Finding the biaxial strain in the (001) plane that gives TaNb3AsP3 (Cm) a target volume per atom

Using PBEsol in VASP, the biaxial strain in the (001) plane was adjusted from run to run to bring the volume per atom of TaNb3AsP3 (Cm) to 15.14 Å³, within 0.04 Å³. The available settings are limited to -4.5, -3, -1.5 and 0 %.

Run 1 is at −3 % and gives 15.38 Å³. It is known that stretching a crystal usually gives it more volume. As the value at this point was too high, −4.5 % was chosen next and returned 15.12 Å³. The result falls within the tolerance, which completes the search.